Calculations with r2SCAN in GPAW determine the share of W replaced by Mo at which W2Se3S (single layer) has an effective hole mass of 0.46 mₑ, to within 0.01 mₑ. The available settings are limited to 0, 25, 50, 75 and 100 %.

The search begins at 0 %, with a result of 0.42 mₑ. The first run used the setting at one end of the range, and its value came out too low. That leaves only the settings on one side, so 25 % is tried next. It gives 0.46 mₑ. The target was 0.46 mₑ. This result is within tolerance, and the search stops here.